The question was which of 17 crystals that contain calcium comes to a volume per atom of 17.0 Å³, within 0.8 Å³. I calculated the volume per atom one candidate at a time with PET-OMAD-S in UPET.

The mean atomic mass, which did not need calculating, is given for each candidate in the table below.

\begin{tabular}{lrr}
\hline
candidate & structure & mean atomic mass (u) \\
\hline
CaMgSi & P4/nmm & 30.82 \\
CaHfAl2O6 & Imm2 & 36.85 \\
CaMgCdSb2 & P3m1 & 84.06 \\
Ca3MgO4 & Pm-3m & 26.07 \\
Ca2ZnCdS4 & P4/mmm & 48.27 \\
CaTiO3 & R-3 & 27.19 \\
CaSi2 & R-3m & 32.08 \\
CaAlSiH & P3m1 & 24.04 \\
CaHfAl2O6 & P4/mmm & 36.85 \\
CaCdPb & P-62m & 119.90 \\
SrCaO2 & P4/mmm & 39.92 \\
CaZrIr4 & Pmma & 150.03 \\
CaMo2PbO8 & I-4 & 47.26 \\
Ba2CaMoO6 & I4/m & 50.67 \\
BaCaTi2O6 & Fm-3m & 36.91 \\
Ca3Hg2 & P4/mbm & 104.28 \\
BaCaIN & Pmm2 & 79.58 \\
\hline
\end{tabular}

Since earlier results for crystals that contain calcium show that a higher mean atomic mass mostly comes with a larger volume per atom, I let this guide the choice.

My first choice was Ca2ZnCdS4, and its volume per atom turned out to be 20.3 Å³. This was too high, which called for a lower mean atomic mass. I chose CaMgSi at 30.82 u, and the result was 22.7 Å³. Contrary to the rule of thumb, CaMgSi took the value further from the target, which shows that the mean atomic mass does not decide everything. The search went on nonetheless. To bring the value down, the next candidate needed a lower mean atomic mass, so I took CaAlSiH (24.04 u), which gave 16.7 Å³. That matches 17.0 Å³, so this crystal is the one the search was after.